Here we want to know what biaxial strain in the (001) plane brings the band gap of Li2CdSnS4 (Pmn2_1) to 1.739 eV, within a tolerance of 0.020 eV. Each step is a calculation with PBEsol using the unnamed code. Before you choose, check which settings are available. The calculations exist only for 0, +1.2, +2.4 and +3.6 %.

Starting at +3.6 %, the result is 1.611 eV.

With the first run at the end of the range and its value too low, the settings on one side are all that is left. The run with +2.4 % gives 1.726 eV. This result is close enough to the target of 1.739 eV, and the search stops here after two runs.